# Picking a crystal by its effective hole mass from among crystals of space group R3m

The task: find among 13 crystals of space group R3m one whose effective hole mass is 0.66 mₑ, within 0.06 mₑ. I worked through the candidates one at a time with PBE in Quantum ESPRESSO 7.5.

Here is the band gap of each candidate, as found in earlier calculations.

<table>
<tr><th>candidate</th><th>band gap (eV)</th></tr>
<tr><td>VCu3SeS3</td><td>0.9</td></tr>
<tr><td>Zr3Ti2Pb5O15</td><td>2.7</td></tr>
<tr><td>ScZn3InO6</td><td>1.3</td></tr>
<tr><td>Al5Sb2As3</td><td>0.5</td></tr>
<tr><td>Al4GaAs5</td><td>1.1</td></tr>
<tr><td>ScBiO3</td><td>2.9</td></tr>
<tr><td>Si3SnC4</td><td>0.6</td></tr>
<tr><td>KClO3</td><td>5.2</td></tr>
<tr><td>Ge3PbSe3S</td><td>0.5</td></tr>
<tr><td>Zn5Te3Se2</td><td>0.5</td></tr>
<tr><td>Al4SbAs2P</td><td>0.6</td></tr>
<tr><td>TiSi4C5</td><td>0.9</td></tr>
<tr><td>Sc3InBN5</td><td>0.8</td></tr>
</table>

Among crystals of space group R3m, earlier results suggest that a larger band gap mostly goes with a larger effective hole mass. That gave me a way to choose.

First up is Si3SnC4, with an effective hole mass of 0.56 mₑ. That is too low, so next comes a crystal with a larger band gap: Sc3InBN5, with 0.8 eV. It gives 0.64 mₑ. This crystal fits the target of 0.66 mₑ, and I stopped there after two runs.